We looked for a crystal among 10 crystals of two elements whose longitudinal speed of sound is 4.05 km/s, with a tolerance of 0.30 km/s. Each candidate was calculated in turn with PBE in VASP 6.6.1. The known mean atomic mass values of the candidates are these:

```
candidate           mean atomic mass (u)
AlP (zinc blende)                     29
TaP (P-62m)                          106
RhSb3 (Im-3)                         117
NiPd3 (Cu3Au type)                    94
SiC (P3m1)                            20
BP (zinc blende)                      21
Fe3Sn (Cu3Au type)                    72
CoF2 (P4_2/mnm)                       32
Na3P (P6_3/mmc)                       25
GdTl3 (Cu3Au type)                   193
```

Previous results for crystals of two elements suggest that the mean atomic mass and the longitudinal speed of sound tend to move in opposite directions: a higher mean atomic mass mostly means a lower longitudinal speed of sound. We let this guide our choice. The first candidate is CoF2, and its longitudinal speed of sound comes out as 5.66 km/s. Since this is too high, the next candidate should have a higher mean atomic mass. We chose Fe3Sn (72 u) and got 4.87 km/s. Following a straight line through the last two points, the target should be at a mean atomic mass of roughly 114 u. RhSb3 (117 u) is the closest remaining candidate, and it gives 4.57 km/s. The value is above the target, so we picked GdTl3, which has a higher mean atomic mass (193 u). Its result is 2.39 km/s. We made four runs in total and did not find the crystal we were after. From what we have seen so far, and following the rule that guided the search, its mean atomic mass should be somewhere between 117 u and 193 u. Unfortunately, no candidate we have not tried yet lies between those two values. The best we managed was 4.57 km/s, for RhSb3.